A minimum direct gap of 0.412 eV, within 0.100 eV, is the target. The 13 candidates are crystals of space group R3m that contain oxygen, and each is calculated individually with r2SCAN in VASP 6.6.1.

The candidates are listed below together with their mean nearest-neighbour distance. Each value is taken from earlier calculations.

| candidate | mean nearest-neighbour distance (Å) |
|---|---|
| InAsO3 | 1.86 |
| Sc3ZnGaCdO8 | 2.04 |
| AgCNO | 1.49 |
| KAsCO | 1.75 |
| MgHfO3 | 1.99 |
| LaAlO3 | 1.96 |
| KGeAsO | 2.10 |
| ScZnGaO4 | 1.97 |
| ZrTiSn2O6 | 2.00 |
| LaLuCO | 2.47 |
| Mg2Zn2CdO5 | 1.98 |
| CaSnO3 | 2.10 |
| MgSn7O8 | 2.14 |

Within crystals of space group R3m that contain oxygen, earlier results show a trend. Those whose mean nearest-neighbour distance is larger mostly have a minimum direct gap that is smaller. This trend guides which candidate is taken next. The first candidate, MgSn7O8, gives 0.604 eV. Since the result is too high, LaLuCO is chosen next for its larger mean nearest-neighbour distance of 2.47 Å. It yields 0.426 eV. This value is within the tolerance. The search thus ends after two runs with this crystal.